The target is a lattice parameter a of 5.21 Å for BP (zinc blende), within 0.05 Å. The setting to vary is the share of B replaced by Al. Each run uses PBEsol in ABINIT. We can run the calculation at 0, 25, 75 and 100 % only.

The first run is at 0 %. It gives 4.52 Å. The first value was too low, and it came from an end setting. Only one direction is open. The next run uses 75 % and gives 5.24 Å. This meets the target 5.21 Å. No further runs are needed. By interpolation, the exact value of 5.21 Å lies at about 71.9 %.